### Picking out one of the crystals that contain sulfur by its minimum direct gap

Among 10 crystals that contain sulfur, I'm looking for one whose minimum direct gap comes to 1.67 eV, within 0.09 eV. Method: GLLB-SC in GPAW 26.7.0, one candidate per run. All structures come from an earlier relaxation with PBE+D3(BJ). The candidates, with their mean atomic mass, which is known already:

| candidate | structure | mean atomic mass (u) |
|---|---|---|
| ZrHfSe2S2 | C2/m | 82 |
| Ga2SeS | P3m1 | 63 |
| ZrHfSeS3 | Pm | 74 |
| CaBiS2F | P4/nmm | 66 |
| ZrHfS4 | P2/m | 66 |
| As2S3 | P-1 | 49 |
| Ta2BiPS4O4 | Cm | 66 |
| SbAsTe2S | R3m | 97 |
| SnSeS | P1 | 77 |
| CdPbSeS | P3m1 | 108 |

Earlier results for crystals that contain sulfur show that those with a higher mean atomic mass mostly have a smaller minimum direct gap. That guides which candidate to try.

Starting with Ta2BiPS4O4, the calculated minimum direct gap is 3.66 eV. Too high. Going to a higher mean atomic mass, I picked SbAsTe2S (97 u), which gives 0.51 eV. A linear estimate from the two most recent results suggests a mean atomic mass of approximately 86 u. The nearest remaining candidate is ZrHfSe2S2, with 82 u, which yields 0.93 eV. The result is below the target, so the next candidate should have a lower mean atomic mass. ZrHfSeS3 has 74 u and comes out at 1.61 eV. This crystal fits the target of 1.67 eV. The search ends here.